**A target density of states near the Fermi level among crystals that contain indium**

The aim is to find which of 11 crystals that contain indium has a density of states near the Fermi level of 0.52 states/eV per atom to within 0.01 states/eV per atom. Candidates are taken one at a time and calculated with r2SCAN+D4 in VASP 6.6.1. Structural relaxation was done beforehand with PBEsol.

For every candidate we already know the mean atomic mass, as listed below.

```
candidate   structure  mean atomic mass (u)
Ga2InSbN2        Imm2                    67
In3Cu3Ag4        Amm2                    97
AlInSbAs          R3m                    85
InSb             Immm                   118
GaIn2SbAs2       P3m1                    95
InAuSb2          P3m1                   139
In2SbN           P3m1                    91
GaInSbP          P3m1                    84
In2AsN           P3m1                    80
In2PN            P3m1                    69
InCuH2O2           C2                    35
```

Earlier results for crystals that contain indium show that those with a higher mean atomic mass mostly also have a higher density of states near the Fermi level. We used this to guide the choice of candidates. We start with InSb, which gives 0.36 states/eV per atom. Too low, so we move to a higher mean atomic mass. The candidate InAuSb2 has 139 u and gives 0.52 states/eV per atom. This is within the tolerance of the target value, so this crystal is the one we wanted and no further candidates need to be checked.